**The lattice parameter a of ZnSe (zinc blende) as a function of share of Zn replaced by Cd**

The aim here is to find the share of Zn replaced by Cd that gives ZnSe (zinc blende) a lattice parameter a of 5.746 Å, within 0.020 Å. I ran the calculations with PET-OMAD-S in UPET. The available settings are 0, 25, 50, 75 and 100 %. No runs are possible between or beyond these values.

I started at 100 %, which gave 6.084 Å. The first run, made at the limit of the available settings, produced a value that was too high. All remaining candidates therefore lay on one side of it, and of these I took 50 %, which gave 5.858 Å. A straight line through the last two runs reaches the target at about 25 %. The nearest setting available is 25 %, and it gave 5.748 Å. Since this lies within the tolerance, no further runs were needed. The search took three runs in total.